A worked search: matching a target minimum direct gap among crystals of space group I-4

Using GLLB-SC in GPAW, we calculate the minimum direct gap of one candidate at a time, looking among 10 crystals of space group I-4 for one that gives 4.2 eV within 0.1 eV. Before these calculations, the crystal structures had been relaxed with a different method, PBEsol.

For every candidate, the mean atomic mass is already known. The table lists it.

```
candidate,mean atomic mass (u)
Si4SnC5,29.11
Ga2HgS4,66.90
MgCu2SnS4,49.79
LiH2N,5.74
CdGePbTe4,128.95
Ag2HgI4,131.99
ZnGa2Te4,102.18
Mg2SiSnN4,31.43
CdGePbSe4,101.16
CdGePbS4,74.35
```

A useful pattern from earlier results: among crystals of space group I-4, a higher mean atomic mass mostly comes with a smaller minimum direct gap. We will use this as a guide.

1. First up is CdGePbS4, for which we obtain 3.7 eV.
2. To bring the value up toward the target, we try Ga2HgS4, with a lower mean atomic mass of 66.90 u. The result is 3.0 eV.
3. Against our expectation, Ga2HgS4 gives a result further from the target. Clearly more than the mean atomic mass matters here, and we carry on. Since the value falls short, we look for a lower mean atomic mass. Mg2SiSnN4 has 31.43 u, and its result is 4.2 eV.

This is within the tolerance of the target, so this crystal is the one we were looking for.